Using GPAW 26.7.0 with RPBE, we calculate the band gap of 13 crystals that contain indium one at a time until one comes within 0.060 eV of 1.525 eV. The geometries were taken from an earlier relaxation carried out with r2SCAN. The candidates and their known mean atomic mass are as follows.

| candidate | mean atomic mass (u) |
|---|---|
| AlIn5P6 (Cm) | 66 |
| InS (Pnnm) | 73 |
| InS (Pnma) | 73 |
| AlIn3As2P2 (P1) | 73 |
| InS (rock salt) | 73 |
| LiInAg2 (Heusler) | 84 |
| InAuPdBi (F-43m) | 157 |
| In2O3 (Pnma) | 56 |
| YScAlInN4 (Cm) | 41 |
| InAuPdSn (F-43m) | 134 |
| AlGaIn2Sb4 (P-4m2) | 102 |
| YIn4N5 (I4/m) | 62 |
| In2PN (P3m1) | 69 |

The choice is guided by earlier results for crystals that contain indium: those whose mean atomic mass is higher mostly have a band gap that is smaller.

1. Our first calculation, for InAuPdBi, yields 0.000 eV.
2. The value falls short, so we move to InS (Pnnm), with a lower mean atomic mass of 73 u, and obtain 1.542 eV.

This is the crystal we were looking for, so the search stops here.